The task is to find, among 12 crystals of space group Cm, a crystal whose band gap is 2.5 eV, with a tolerance of 0.2 eV. Each candidate is calculated in turn using rSCAN in GPAW. Before these calculations, the structures were relaxed with PBEsol.

The mean atomic mass of each candidate is known already. The values are these:

| candidate | mean atomic mass (u) |
|---|---|
| Al4SbAs2P | 51.3 |
| Al8AsP7 | 31.7 |
| NaLiSi4N6 | 18.9 |
| KPH2SO3 | 19.0 |
| AlGa3O6 | 33.2 |
| Ga6AsP5 | 54.0 |
| Ba3TiAl2O8 | 45.8 |
| ScGa2InO6 | 39.5 |
| Cs3RbSe6 | 95.8 |
| Ge4As2IBr | 80.9 |
| In4SbAs2P | 95.2 |
| Ga4SbAs2P | 72.7 |

Among crystals of space group Cm, a higher mean atomic mass has mostly gone together with a smaller band gap in earlier results, and this is used to choose among the candidates.

First, AlGa3O6 is calculated, giving 3.4 eV. Since the value exceeds the target, the next candidate should have a higher mean atomic mass. This is Ba3TiAl2O8, at 45.8 u, which yields 2.6 eV. The result fits the target, so this is the crystal in question. In all, two runs were made.